### Candidates for a given minimum direct gap among crystals that contain germanium

Among 12 crystals that contain germanium, a crystal with a minimum direct gap of 4.39 eV, within 0.20 eV, is sought. Candidates are calculated one after the other with HSE06 in VASP. Prior to these calculations, all structures were relaxed with PBEsol.

The table below lists the known mean atomic mass of each candidate.

```
candidate           mean atomic mass (u)
Ag2GeS3 (Cc)                          64
Cs3LiGe4 (Pnma)                       87
Ge2SnTe3 (Immm)                      108
Ge2SiN4 (P2_1/m)                      33
ZrSi2GeO8 (Cmm2)                      29
HfTiSiGeO8 (I-4m2)                    38
Ge2TeSe (R3m)                         88
ZrHfGe2O8 (I-4m2)                     45
GeO2 (P3_121)                         35
Sc2GeS4 (I-4m2)                       42
Li2GePbS4 (I-4)                       53
Si3Ge4Sn (Pmm2)                       62
```

For crystals that contain germanium, it is known from earlier results that a higher mean atomic mass mostly goes with a smaller minimum direct gap. Candidates are chosen with this in mind.

A first calculation was made for Sc2GeS4, giving 1.66 eV.

To bring the result up, a candidate with a lower mean atomic mass is needed. The next calculation is for ZrSi2GeO8, with a mean atomic mass of 29 u, and gives 4.34 eV.

This crystal is therefore taken to be the one sought, and the search is concluded after two runs.